## The biaxial strain in its plane that gives BiSbTe3 (single layer) a chosen band gap

Task: find the biaxial strain in its plane at which the band gap of BiSbTe3 (single layer) reaches 0.88 eV, within 0.01 eV. Calculations with PBEsol in GPAW answer this. The available settings are -3, -1.5, 0, +1.5 and +3 %, and nothing in between can be run.

The first run, at 0 %, gives 0.77 eV. That is too low. One run cannot show which way to go, so a second one follows at −1.5 %. It gives 0.85 eV. Right direction, too short a step. Moving on to −3 % gives 0.92 eV. Between −3 % and −1.5 %, two neighbouring settings, the result passes 0.88 eV. Neither is close enough. −1.5 % is nearest, with 0.85 eV. By a straight line, the target would be reached at about −2.1 %.